**Finding the right number of layers for a chosen band gap in MoTe2 (P6_3/mmc)**

Calculations with rev-vdW-DF2, run in Quantum ESPRESSO 7.5, are used here to find the number of layers that brings the band gap of MoTe2 (P6_3/mmc) to 0.917 eV within 0.020 eV. Here the choice is restricted: a run can be set up at 1, 2, 3 and 4 layers, but nowhere else.

The search opens at 1 layer, with a result of 1.097 eV. With the first run at a limit of the range and its value too high, the remaining candidates all lie on one side. Trying 2 layers next gives 0.925 eV. This lands close enough to the target of 0.917 eV, and the search stops there.